From a set of 16 crystals that contain arsenic, a crystal with a longitudinal speed of sound of 3.8 km/s, allowing a deviation of 0.1 km/s, is to be found. Each candidate is calculated individually in UPET at the PET-MAD-S 1.6 level.

The mean atomic mass of each candidate is already known and is listed in the following table.

```
candidate	structure	mean atomic mass (u)
ZnCdSi2As4	I-4	67
Ga3SbAsP	Cm	73
Ga4InAs4N	R3m	71
Al3Ga2As5	R3m	60
Ga2In4Sb3As2P	C2	95
ZnAlAsS	R3m	50
Al3In3Sb2AsP3	Amm2	70
FeAs2	Pnnm	69
TiAs	rock salt	61
Cu4SbAs	P4mm	75
In2SbAs	P-4m2	107
In8AsP7	Cm	76
CaAlAs	P3m1	47
Sr2Ag2SbAs	P-6m2	98
Al7Sb6As	R3m	71
ZnSnSbAs	P-4	95
```

In earlier results for crystals that contain arsenic, the longitudinal speed of sound is mostly lower when the mean atomic mass is higher. The selection of candidates is based on this.

The first candidate is Ga3SbAsP, for which a longitudinal speed of sound of 4.7 km/s is obtained. This result is above the target, so a crystal with a higher mean atomic mass is taken next: Ga2In4Sb3As2P, whose mean atomic mass is 95 u. It gives 4.0 km/s. From the last two results, a linear estimate points to a mean atomic mass of roughly 101 u. Among those left, Sr2Ag2SbAs is closest with 98 u. It returns 3.8 km/s. This crystal is therefore accepted as the one looked for, and the search is concluded.